Matching a required band gap among films with (110) faces

Which of 10 films with (110) faces reaches a band gap of 0.9 eV, within 0.2 eV? Candidates are calculated one after another with r2SCAN+D3(BJ) in the unnamed plane-wave code. The mean nearest-neighbour distance of each candidate is known from earlier calculations and is listed below.

| candidate | crystal structure | film | mean nearest-neighbour distance (Å) |
|---|---|---|---|
| HfO2(110) | P2_1/c | 7.2 Å | 2.011 |
| Li2VO2F(110) | C2/m | 7.9 Å | 1.904 |
| LiAg(110) | CsCl type | 4.4 Å | 2.760 |
| TiSi2(110) | Fddd | 6.2 Å | 2.378 |
| ThGeO4(110) | I4_1/amd | 12.8 Å | 1.853 |
| Hf2InPt2Sb(110) | I-42d | 8.9 Å | 2.678 |
| BeSnP2(110) | I-42d | 7.6 Å | 2.226 |
| Ga2InN3(110) | – | 10 Å, In at the surface | 1.957 |
| ScGa2N3(110) | – | 10 Å, Sc at the surface | 1.950 |
| Zr4AgAu(110) | P4/mmm | 6.9 Å | 2.911 |

Earlier results for films with (110) faces mostly pair a larger mean nearest-neighbour distance with a smaller band gap. The next candidate is chosen on that basis.

First run: LiAg(110), giving 0.0 eV. The value is too low. Hf2InPt2Sb(110), whose mean nearest-neighbour distance is smaller at 2.678 Å, gives 0.0 eV. To raise the value, TiSi2(110) (mean nearest-neighbour distance 2.378 Å, so smaller) is tried: 0.0 eV. BeSnP2(110) follows, chosen for its smaller mean nearest-neighbour distance of 2.226 Å. Result: 0.9 eV. That meets the target within the tolerance. This crystal is the one sought, and the search ends here.